**Tuning the uniaxial stress of Ti3NbC4 (P-43m) by strain along [110] under uniaxial stress**

Search for the strain along [110] under uniaxial stress that brings the uniaxial stress of Ti3NbC4 (P-43m) to 1.5 GPa, within 0.3 GPa. The values are calculated with SevenNet-l3i5 in SevenNet. The set of possible settings is fixed. It consists of -2, -1, +1 and +2 %.

The search begins at -1 %, with a result of -1.4 GPa.

Because more stretching needs more tensile stress and the current value is too low, the next setting to try is +1 %. This yields 1.3 GPa.

The target was 1.5 GPa. This result is within the tolerance, so the search ends.